Calculations with PBE+D3(BJ) in GPAW 26.7.0 are made for one candidate at a time, to find which of 11 sheets that contain phosphorus has an energy above the bulk of 0.21 J/m² within 0.02 J/m². For each candidate, the layer spacing from earlier calculations is shown in the table.

| candidate | form | layer spacing (Å) |
|---|---|---|
| ScNbP2Br2 | 2 layers | 5.8311 |
| InP | 4 layers | 4.2549 |
| SiP2 | 3 layers | 6.9296 |
| ZnCdP2S6 | 2 layers | 6.4699 |
| Zn2PI | 4 layers | 7.1120 |
| AsP | 2 layers | 5.2297 |
| Zn2PBr | 2 layers | 6.8142 |
| MnZnPCl | 3 layers | 6.5567 |
| SiGeP2 | 2 layers | 6.3220 |
| MoPBr | 3 layers | 6.1917 |
| In2PBr | 2 layers | 11.2995 |

Among sheets that contain phosphorus, a lower energy above the bulk is mostly seen where the layer spacing is larger, according to earlier results. This guides the selection. As the first candidate, Zn2PI is calculated, and its energy above the bulk comes out as 0.34 J/m². Too high a value is obtained, so the search moves to a larger layer spacing. For In2PBr, with 11.2995 Å, the result is 0.21 J/m². This crystal is therefore the one sought, and the search is ended.